**Matching a required density within crystals of space group P4/mmm that contain oxygen**

Which of 10 crystals of space group P4/mmm that contain oxygen has a density of 6.76 g/cm³ within 0.10 g/cm³? Candidates are calculated one at a time with MACE-MPA-0 in MACE.

Known mean atomic mass for all candidates:

| candidate | mean atomic mass (u) |
|---|---|
| Zr2FePbO6 | 54.15 |
| GdBi2IO4 | 95.76 |
| ScPb2BiO6 | 76.43 |
| Hf2TiPb3O9 | 78.03 |
| HfTa3O8 | 70.78 |
| RbRu2BiO6 | 59.26 |
| CsLuTi2O6 | 49.96 |
| GdBi2ClO4 | 84.33 |
| La2YSc3O9 | 43.04 |
| GdBi2BrO4 | 89.89 |

Earlier results for crystals of space group P4/mmm that contain oxygen show that a higher mean atomic mass mostly goes with a higher density. This guides the choice among crystals of space group P4/mmm that contain oxygen. Candidate 1: Hf2TiPb3O9. Result: 9.38 g/cm³. To bring the value down, a crystal with a lower mean atomic mass is taken: CsLuTi2O6, at 49.96 u. Its result is 6.75 g/cm³. This crystal satisfies the requirement, so no further candidates are checked. Total: two runs.